The goal is an in-plane stress of -3.2 GPa for AlGaAsN (P3m1), give or take 0.3 GPa. The question is what biaxial strain in the (0001) plane gets there. We use PET-MAD-S 1.6 calculations in UPET 0.3.1 to find out. Runs were possible at a fixed set of settings only. These were -1.6, -0.8, +0.8 and +1.6 %.

At +0.8 %, the calculation gives 1.5 GPa.

The current value is too high. Here the physics helps, since more stretching needs more tensile stress. The next setting is therefore -1.6 %. It gives -3.1 GPa. That meets the target of -3.2 GPa, so the search is over.